This entry tracks a search for the strain along [001] under uniaxial stress that brings the minimum direct gap of ScInN2 (Pmn2_1) to 1.618 eV, within 0.005 eV, using LDA calculations in CP2K 2026.2. Bear in mind that we can only look at 0, +0.8, +1.6 and +2.4 %, since those are the settings for which runs can be done here.

The search begins at 0 %, which gives 1.717 eV. The first run sat at one end of the available settings and its value came out too high. That leaves only the settings on one side, so the next run uses +0.8 %, which gives 1.685 eV. A straight line through the last two runs reaches the target at about +2.47 %. The nearest available setting is +2.4 %, which gives 1.618 eV. That meets the target within the tolerance, which ends the search after three runs.